Screening of crystals that contain nitrogen by elastic constant C44

Task: among 9 crystals that contain nitrogen, find one with an elastic constant C44 of 110.0 GPa ± 4.0 GPa. Candidates are calculated one by one with PET-OMat-S in UPET. From earlier calculations, the formation energy is available for every candidate. These values are tabulated below.

| candidate | formation energy (eV/atom) |
|---|---|
| TiCrN2 (P-6) | -0.83 |
| Zr2Hf2NbVN6 (P3m1) | -1.53 |
| YSc4N5 (I4/m) | -1.89 |
| TaVN2 (P-6m2) | -1.16 |
| LuN (rock salt) | -1.94 |
| Sn3N4 (I-43d) | 0.28 |
| Zr4HfN5 (R-3m) | -1.82 |
| AlGa4B3As4N4 (P3m1) | -0.20 |
| V4CN3 (Pm-3m) | -0.89 |

The selection was guided by earlier results for crystals that contain nitrogen, according to which those with a higher formation energy mostly have a lower elastic constant C44.

Starting with V4CN3, an elastic constant C44 of 127.1 GPa is obtained.

Above target, hence a candidate with a higher formation energy: TiCrN2 (formation energy -0.83 eV/atom) gives 109.3 GPa.

This matches the target within the tolerance, and the search ends with this crystal.